# The biaxial strain in the (0001) plane at which Ga6PN5 (P3m1) reaches the wanted volume per atom

For Ga6PN5 (P3m1), we want a volume per atom of 12.79 Å³ (within 0.03 Å³) and ask which biaxial strain in the (0001) plane gives it. Calculations with PBEsol in VASP were used to find out. The calculations could be done at 0, +1, +2 and +3 % only.

The run at 0 % comes out at 12.59 Å³. Since stretching a crystal usually gives it more volume and our value was too low, it made sense to try +1 % next. That run gave 12.79 Å³. That is within the tolerance, so the search stops here.